Here the question is which of 12 crystals of space group R-3m that contain nickel has a shear modulus of 41.9 GPa, within 2.0 GPa. To answer it, I calculate the shear modulus with SevenNet-0 in SevenNet 0.13.0, one crystal at a time.

From earlier calculations I already know the formation energy of each candidate:

| candidate | formation energy (eV/atom) |
|---|---|
| Fe2CoNi | −0.02 |
| Al4Ni3Ag | −0.29 |
| NiRuSi4 | −0.40 |
| Ni3Ir | 0.08 |
| Al4Ni2IrRu | −0.79 |
| FeNi2Pt | 0.05 |
| Ni4PtSi10 | −0.39 |
| Al4CoNi2Ru | −0.68 |
| Al4Ni2PtRu | −0.82 |
| Al4NiAgRu2 | −0.53 |
| Fe2Co3Ni3 | −0.01 |
| Mg2Ni3N | 0.07 |

Earlier results on crystals of space group R-3m that contain nickel link a higher formation energy to a higher shear modulus in most cases, and I rely on that when picking candidates. I begin the search with FeNi2Pt and obtain a shear modulus of 66.1 GPa. To bring the value down, I go to a crystal with a lower formation energy: Ni4PtSi10 (−0.39 eV/atom). It gives 17.6 GPa. Since the value is too low, I choose a crystal with a higher formation energy, namely Fe2Co3Ni3 at −0.01 eV/atom. Its result is 42.2 GPa. That matches the target of 41.9 GPa, and I stop after three runs.